**Worked exercise: searching crystals of three elements for a given density**

Among 14 crystals of three elements, one with a density of 2.795 g/cm³, within 0.200 g/cm³, is to be found. Candidates are calculated one by one with SCAN in VASP 6.6.1. The table below lists the candidates with their mean atomic mass, which is already known.

| candidate | structure | mean atomic mass (u) |
|---|---|---|
| RbNi2As2 | I4/mmm | 70.5 |
| Sc2CdS4 | spinel | 47.2 |
| Al3GaP4 | Pm | 34.3 |
| ScCo2Si2 | I4/mmm | 43.8 |
| Mo2AsP | Pmm2 | 74.4 |
| BaTiS3 | P4mm | 56.3 |
| NaAlTe2 | I4/mcm | 76.3 |
| MgTi2O4 | spinel | 26.3 |
| Pb2SeS | P4/mmm | 131.4 |
| CsCdF3 | cubic perovskite | 60.5 |
| LuNbO4 | P2_1 | 55.3 |
| GaInP2 | P3m1 | 61.6 |
| Nb2Pb4O9 | P-3m1 | 77.2 |
| GaIn3Sb4 | P-43m | 112.7 |

Among crystals of three elements, a higher mean atomic mass mostly goes with a higher density, according to earlier results. This helps us choose the next candidate. We start with Sc2CdS4. The calculation gives 3.523 g/cm³. We are above the target, so we move to Al3GaP4, with a lower mean atomic mass of 34.3 u. Its result is 2.795 g/cm³. This is the crystal we were looking for, so the search ends after two runs.